Picking one of the crystals of space group Fd-3m by its minimum direct gap

Among 8 crystals of space group Fd-3m, we looked for one with a minimum direct gap of 0.89 eV, within 0.10 eV. The minimum direct gap was calculated with SCAN in VASP, candidate by candidate. The crystal structures had been relaxed with r2SCAN before these calculations.

For each candidate, the mean atomic mass was known in advance. The table gives it.

```json
[
  {"candidate": "SnSe2", "mean atomic mass (u)": 92.22},
  {"candidate": "La2Zr2O7", "mean atomic mass (u)": 52.02},
  {"candidate": "HfS2", "mean atomic mass (u)": 80.87},
  {"candidate": "Sc2Si2O7", "mean atomic mass (u)": 23.46},
  {"candidate": "La2Hf2O7", "mean atomic mass (u)": 67.89},
  {"candidate": "La2Ti2O7", "mean atomic mass (u)": 44.14},
  {"candidate": "Y2Ti2O7", "mean atomic mass (u)": 35.05},
  {"candidate": "SnS2", "mean atomic mass (u)": 60.94}
]
```

We relied on a trend seen in crystals of space group Fd-3m. Where the mean atomic mass was higher, the minimum direct gap was mostly smaller. The next candidate was picked on that basis.

SnS2 was calculated first. The minimum direct gap was 1.57 eV. The result was above the target. We chose La2Hf2O7, whose mean atomic mass was higher at 67.89 u. It gave 4.87 eV. La2Hf2O7 did not follow the rule. Its result moved away from the target. Mean atomic mass alone did not decide the outcome. We continued. Since the value is too high, I move to SnSe2, whose mean atomic mass is higher at 92.22 u. The result is 0.74 eV. That was too low. So a crystal with a lower mean atomic mass came next: HfS2, with 80.87 u. It gave 0.91 eV. This was the one. It met the target of 0.89 eV, and the search ended after four runs.